For GePBr (P6_3mc), the pressure is to be found at which the density equals 4.553 g/cm³ within 0.020 g/cm³. To this end, a series of calculations is performed in GPAW with r2SCAN+D3(BJ). Runs were possible at 0, 1, 2 and 3 GPa only, and the discussion below is confined to these settings.

Beginning at 2 GPa, the first run returns 4.625 g/cm³. At 1 GPa, the calculation gives 4.511 g/cm³. This setting was selected because the preceding value was too high and because pressure raises the density. A linear interpolation between the results for 1 GPa and 2 GPa suggests that the target of 4.553 g/cm³ would be reached at approximately 1.4 GPa. These two settings are neighbours, however, and neither yields a result within the tolerance, so the search ends without a match. The closer of them is 1 GPa, with 4.511 g/cm³.